Here we're looking for the biaxial strain in the (0001) plane that gives Li2TaNbO6 (R3) a minimum direct gap of 3.347 eV, within 0.005 eV. The calculations are done with AM05 in SIESTA 5.4.2. We can only run it at 0, +0.8, +1.6 and +2.4 %, so those are the settings to pick from.

We start at 0 % and get 3.416 eV.

Here the first run already used the outermost setting and landed too high. With only one side left to try, we take +1.6 %, and the result is 3.350 eV.

So we're within the tolerance, and that ends the search.